Finding the strain along [111] under uniaxial stress that gives GeC (zinc blende) the minimum direct gap we want

At what strain along [111] under uniaxial stress does the minimum direct gap of GeC (zinc blende) reach 2.88 eV, to within 0.03 eV? In this example we answer that question with LDA calculations in FLEUR MaX-R8.1. Before these calculations, the crystal structures were relaxed with a different method, PBE. Only the following settings are available for the runs: 0, +1.2, +2.4 and +3.6 %.

A first run at 0 % returns 3.18 eV. Our first run sat at one end of the range of settings, and the value it gave was too high. The only way forward is towards the other end, so we try +2.4 % next and obtain 2.87 eV. That is close enough to the target of 2.88 eV, and we can stop.